# Finding the pressure that gives TiSiO4 (F-43m) a chosen band gap

I looked for the pressure at which the band gap of TiSiO4 (F-43m) reaches 7.195 eV, within 0.007 eV, by calculating it with G0W0@PBE in VASP. I took the geometries from a prior relaxation with PBEsol. Only 0, 2, 4 and 6 GPa can be used as settings.

The first run, at 0 GPa, gives 7.100 eV. The value from the first run, taken at an end of the range, was too low. The settings left to try all lie on the same side of it. Of these, 4 GPa is next, with a result of 7.217 eV. Since the results at 0 GPa and 4 GPa bracket the target, the next run was at 2 GPa, between the two. It yields 7.193 eV. This is within the tolerance of the target, so I stopped the search here.